At which pressure does the basal-plane lattice thermal conductivity at 300 K of KNbO3 (R3m) equal 8.98 W/(m K), within 0.10 W/(m K)? The question is answered by PET-OMAD-S calculations in UPET 0.3.1. Calculations can be carried out only at the following settings: 0, 2, 4 and 6 GPa.

A first calculation at 0 GPa gives a value of 8.73 W/(m K).

The value from the first run was too low, and that run already used an extreme setting. So the search can only go one way. 2 GPa comes next and gives 9.37 W/(m K).

No setting was found. The results for 0 GPa and 2 GPa enclose the target of 8.98 W/(m K) without either lying within the tolerance. A straight line between them meets the target at about 0.8 GPa. Of the two, 0 GPa gives the nearer value, 8.73 W/(m K).